**Searching crystals that contain antimony for a given estimated Vickers hardness**

Candidates: 15 crystals that contain antimony. Target estimated Vickers hardness: 5.1 GPa, within 0.1 GPa. Method: MACE-MPA-0 in MACE, one candidate at a time. The table lists the mean nearest-neighbour distance for each candidate. The values come from earlier calculations.

\begin{tabular}{lrr}
\hline
candidate & structure & mean nearest-neighbour distance (Å) \\
\hline
Ga2B2Sb3As & Pm & 2.2947 \\
Ga3SbAsP & P3m1 & 2.4593 \\
GaIn4Sb4P & Cm & 2.6821 \\
Al2BSb2As & Cm & 2.3054 \\
In6Sb5As & Cm & 2.8023 \\
AlGaSbP & R3m & 2.4588 \\
Al3SbAs2 & Imm2 & 2.5032 \\
Al2SbAs & Pmn2\_1 & 2.5208 \\
AlGa2InSb4 & Cm & 2.7008 \\
Al2In2SbAs3 & Amm2 & 2.5669 \\
Ga2In2SbP3 & Cmm2 & 2.5011 \\
GaIn2Sb3 & I-4m2 & 2.7824 \\
Al3InSb2As2 & Amm2 & 2.5741 \\
Al8In2Sb2As3P5 & Cm & 2.4416 \\
In3SbAs2 & Imm2 & 2.7123 \\
\hline
\end{tabular}

For crystals that contain antimony, mean nearest-neighbour distance and estimated Vickers hardness tend to move in opposite directions. Earlier results show a larger mean nearest-neighbour distance mostly paired with a lower estimated Vickers hardness. This steers the choice.

Candidate one is Al3SbAs2. Result: 4.6 GPa. That is too low. The next candidate has a smaller mean nearest-neighbour distance: Al8In2Sb2As3P5, at 2.4416 Å. It gives 4.9 GPa. This undershoots. The search turns to Al2BSb2As, whose mean nearest-neighbour distance is smaller at 2.3054 Å. The result is 4.2 GPa. The rule of thumb fails for Al2BSb2As. The result moved away from the target. The mean nearest-neighbour distance is only a partial guide. To bring the value up to the target, we chose a crystal with a smaller mean nearest-neighbour distance, namely Ga2B2Sb3As at 2.2947 Å. The result is 5.0 GPa. This crystal fits the requirement. No further candidates are needed.